We ask at which biaxial strain in the (0001) plane the c-axis Drude plasma energy of Zn (hcp) reaches 11.277 eV, within 0.060 eV. We answer this with PBEsol calculations in the unnamed code. Calculations are available only at -2.4, -1.2, 0, +1.2 and +2.4 %.

The first run, at +1.2 %, gives 11.079 eV. This is below the target. We probe a second setting, -1.2 %, to find the trend. The result is 10.787 eV.

A linear estimate from the last two runs points to about +2.8 %. We run the closest available setting, +2.4 %. This yields 11.307 eV. The result 11.307 eV at +2.4 % lies within the tolerance. The search ends after three runs.

All runs are listed below in the order in which they were made.

```
strain (%)  c-axis Drude plasma energy (eV)
1.2                                  11.079
-1.2                                 10.787
2.4                                  11.307
```